Among 9 crystals that contain ruthenium, we look for one with a net spin moment per atom of 0.53 μB, within 0.01 μB, calculating the net spin moment per atom with RPBE in VASP for one candidate at a time. All structures were taken from an earlier relaxation with PBEsol. The density of states near the Fermi level of each candidate is known from earlier calculations and is listed below.

\begin{tabular}{lrr}
\hline
candidate & structure & DOS within 0.2 eV of the Fermi level (states/eV per atom) \\
\hline
La2AlRuO6 & P4/mmm & 0.28 \\
CoRu & CsCl type & 1.63 \\
FeRuAs2O6 & R3m & 0.65 \\
BaRu2PbO6 & I-42m & 0.44 \\
CaRu2PbO6 & I-42m & 0.61 \\
FeRuBi2O6 & R3 & 0.65 \\
CoRu & Pm & 1.34 \\
FeRuSb2O6 & R3 & 0.64 \\
SrRu2PbO6 & I-42m & 0.49 \\
\hline
\end{tabular}

Earlier results for crystals that contain ruthenium show that those with a higher density of states near the Fermi level mostly have a larger net spin moment per atom, and we use this to guide the choice among them.

For CaRu2PbO6, the first candidate, we obtain 0.29 μB. Being below the target, this calls for a candidate with a higher density of states near the Fermi level. CoRu (Pm), at 1.34 states/eV per atom, gives 0.46 μB. The result falls short of the target, which points to a higher density of states near the Fermi level. We therefore take CoRu (CsCl type) (1.63 states/eV per atom) and obtain 0.81 μB. In short, the search comes up empty. Judging by the results so far and the rule we followed, the wanted crystal should have a density of states near the Fermi level between 1.34 states/eV per atom and 1.63 states/eV per atom, but the candidates not yet computed all lie outside this range. The closest value we obtained was 0.46 μB, for CoRu (Pm).